For CuPt3 (Pmmm), the strain along [001] under uniaxial stress is varied until the volume per atom reaches 14.463 Å³ within 0.006 Å³. Each run is an MEAM calculation in LAMMPS 22 Jul 2025. No values are stored for settings other than -2.4, -1.2, 0, +1.2 and +2.4 %.

Starting at 0 % gives a value of 14.407 Å³.
So far the result is too low, and stretching a crystal usually gives it more volume. This points to +1.2 % as the next setting. It gives 14.434 Å³.
A straight line through the last two runs reaches the target at about +2.5 %. The nearest available setting is +2.4 %, which gives 14.462 Å³.
Since this lies within the tolerance of the target, no further runs are needed.